Our goal here: a mean nearest-neighbour distance of 2.6155 Å for AlGaAu (half-Heusler), within 0.0020 Å, by choosing the right biaxial strain in the (001) plane. All runs are done with PBEsol in VASP. The settings we are able to run are 0, +1.5, +3 and +4.5 %, and no others.

The first run, at 0 %, gives 2.6066 Å.

We know that stretching a crystal usually moves its atoms apart. With the current value too low, that points towards +1.5 %, and the run there gives 2.6146 Å. That falls within the tolerance, so the search is finished.